At which share of Mo replaced by Ta does the bulk modulus of Mo (bcc) come to 246.83 GPa, within 3.00 GPa? Calculations with PBE in the unnamed plane-wave code are used to answer this. Calculations are available only at the following settings: 0, 25, 50, 75 and 100 %.

A first calculation at 75 % gives 209.92 GPa.

The value is too low. One run does not indicate the direction, so a second run follows at 50 %, giving 229.52 GPa.

Linear estimation from the last two runs places the target near 28 %. The closest available setting, 25 %, gives 245.53 GPa.

This is within the tolerance, and the search was stopped after three runs.